For Ni3S2 (R32), the question was at which thickness of a film with (0001) faces its density of states near the Fermi level would equal 0.75 states/eV per atom, to within 0.02 states/eV per atom. Runs with PBEsol in CP2K 2026.2 were made to answer it. Runs could be performed only at 7, 9.3, 11.7 and 14 Å.

A first run was made at 14 Å and gave 0.71 states/eV per atom. Since the first run was at the limit of the range and gave too low a value, every remaining candidate lay on one side of it. The following run used 11.7 Å and returned 0.76 states/eV per atom. This met the target within the tolerance, which concluded the search.